The aim is to find the share of O replaced by Se at which the reflectance at 589 nm of MgO (rock salt) reaches 10.2 %, within 0.6 %. This is determined by a series of HSE06 calculations in VASP 6.6.1. Calculations are available only at the following settings: 0, 25, 75 and 100 %.

Starting at 75 %, one obtains 16.4 %.

The value is too high. Since one run alone does not indicate the direction, a further calculation is performed at 25 %. It yields 9.9 %.

The target of 10.2 % is thereby met within the tolerance, and the search stops here.